# Screening crystals that contain cadmium by band gap

The question is which of 13 crystals that contain cadmium has a band gap of 1.26 eV, to within 0.06 eV. We answer it with r2SCAN calculations in GPAW, one candidate at a time.

For each candidate, the volume per atom is known from earlier calculations and appears in the table below.

```json
[
  {"candidate": "In2CdSnP4", "structure": "I-42m", "volume per atom (Å³)": 25.5},
  {"candidate": "CdPb3Se2S2", "structure": "I4/mmm", "volume per atom (Å³)": 26.4},
  {"candidate": "LiAlCd2Te4", "structure": "I-42m", "volume per atom (Å³)": 32.5},
  {"candidate": "ZnCd2Te3", "structure": "Pm", "volume per atom (Å³)": 32.6},
  {"candidate": "CdS", "structure": "zinc blende", "volume per atom (Å³)": 25.3},
  {"candidate": "CdNi3C", "structure": "Pm-3m", "volume per atom (Å³)": 11.2},
  {"candidate": "CdCo2Ge", "structure": "Heusler", "volume per atom (Å³)": 13.3},
  {"candidate": "CdS", "structure": "NiAs type", "volume per atom (Å³)": 20.5},
  {"candidate": "CsCdH3", "structure": "cubic perovskite", "volume per atom (Å³)": 15.9},
  {"candidate": "CdPd2", "structure": "cubic Laves", "volume per atom (Å³)": 17.2},
  {"candidate": "CdCu2", "structure": "I4_1/amd", "volume per atom (Å³)": 14.4},
  {"candidate": "K4CdSb2", "structure": "R-3m", "volume per atom (Å³)": 44.6},
  {"candidate": "Zn2CdO3", "structure": "I-4m2", "volume per atom (Å³)": 13.1}
]
```

Earlier results for crystals that contain cadmium show that those with a larger volume per atom mostly have a larger band gap, and this trend guides the choice among the candidates.

Starting with CdPd2, we find a band gap of 0.00 eV.

Since the result is too low, the next candidate has a larger volume per atom. For ZnCd2Te3 (32.6 Å³), we obtain 1.28 eV.

This crystal is the one sought, and the search ends.